Target: mean nearest-neighbour distance of 2.4488 Å for ZrZn4As2P2 (P4/mmm), within 0.0010 Å. Setting to vary: biaxial strain in the (001) plane. Calculations with PBEsol in VASP 6.6.1. We can compute at -1, 0, +1 and +2 % and at no other settings.

At 0 % the value is 2.4560 Å.

Value too high at this point. Stretching a crystal usually moves its atoms apart, so we try -1 % next. The run gives 2.4490 Å. This is within the tolerance of the target. The search ends.